At which biaxial strain in the (001) plane does the density of LiGa2Pd (Heusler) reach 7.42 g/cm³, within 0.01 g/cm³? We answer this with a series of PBEsol calculations in GPAW 26.7.0. Only the settings 0, +0.8, +1.6 and +2.4 % were available for the calculations, and any answer must be drawn from them.

We begin at +0.8 %, which yields 7.39 g/cm³. The value so far was too low. Because stretching a crystal usually lowers its density, the next run used 0 %, which gave 7.42 g/cm³. This lies within the tolerance, so the search ends here.